# Which of the crystals of space group R-3m that contain fluorine has the wanted volume per atom

Which of 16 crystals of space group R-3m that contain fluorine has a volume per atom of 15.50 Å³, within 0.20 Å³? The volume per atom is calculated with PBE+U in VASP, one candidate at a time.

Candidates with their known mean atomic mass:

| candidate | mean atomic mass (u) |
|---|---|
| K2LiV3F12 | 25.89 |
| Nb4Co3O12F2 | 37.07 |
| Rb2ZrMn3F12 | 36.39 |
| Cs4SrNi3F12 | 51.17 |
| K2HfMn3F12 | 36.08 |
| Cs4CaNi3F12 | 48.79 |
| Cs4Mn3CdF12 | 51.84 |
| Cs2NiAgF6 | 54.64 |
| K2TiCo3F12 | 29.49 |
| Rb2CaNiF6 | 38.37 |
| Rb2NaCr3F12 | 32.10 |
| Cs4MgNi3F12 | 48.00 |
| K2LiCr3F12 | 26.06 |
| Li5CrF8 | 17.05 |
| Cs2NaCr3F12 | 37.38 |
| Rb2Mn3AgF12 | 37.31 |

Among crystals of space group R-3m that contain fluorine, a higher mean atomic mass has mostly gone with a larger volume per atom in earlier results. The choice follows this trend.

1. Cs4MgNi3F12 comes first. Its volume per atom is 16.33 Å³.
2. Above the target. Cs2NaCr3F12 has a lower mean atomic mass, 37.38 u, and gives 16.97 Å³.
3. Cs2NaCr3F12 breaks the rule of thumb by moving away from the target. The mean atomic mass is not the only factor. The search continues from here. Since the value is too high, K2TiCo3F12 is tried next for its lower mean atomic mass of 29.49 u. It gives 16.31 Å³.
4. Linear estimate: a mean atomic mass of about 19.81 u. Nearest remaining candidate: Li5CrF8, at 17.05 u. Result: 10.39 Å³.
5. A linear estimate from the last two results gives a mean atomic mass of about 27.79 u. The closest remaining candidate is K2LiCr3F12, with 26.06 u. It gives 15.40 Å³.

This crystal meets the target of 15.50 Å³, and the search ends after five runs.